To identify which of 11 crystals of space group C2 that contain phosphorus reaches a volume per atom of 24.9 Å³ within 0.5 Å³, the volume per atom is calculated candidate by candidate with PBE as implemented in VASP. The table below lists the known mean atomic mass of each candidate.

| candidate | mean atomic mass (u) |
|---|---|
| MnFe2Ni3P2 | 50.6 |
| AlGa2P3O12 | 25.1 |
| Zn2GeP2I2 | 74.2 |
| Cs2BiPO4 | 71.2 |
| Ga2AsP | 61.3 |
| GaInAsP | 72.6 |
| Ga6AsP5 | 54.0 |
| Ga3In2P5 | 59.4 |
| Al2Ga3In3P8 | 53.5 |
| In2AsPO8 | 38.6 |
| AlIn7As2P6 | 72.9 |

Earlier results for crystals of space group C2 that contain phosphorus show that those with a higher mean atomic mass mostly have a larger volume per atom. This trend was used to guide the choice of candidates.

Calculation of Al2Ga3In3P8 as the first candidate yields 22.8 Å³.

The result lies below the target. Accordingly, Ga3In2P5, whose mean atomic mass of 59.4 u is higher, is calculated next and gives 22.9 Å³.

The value is too low, and Ga2AsP, having a higher mean atomic mass of 61.3 u, is therefore examined. It gives 22.2 Å³.

For Ga2AsP, the result departs from the target rather than approaching it, which shows that the mean atomic mass does not fully determine the outcome. The search proceeds. To raise the result, a crystal with a higher mean atomic mass is selected: GaInAsP (72.6 u). Its calculation yields 25.0 Å³.

The target of 24.9 Å³ is reached within the tolerance, and the search was completed after four runs with this crystal.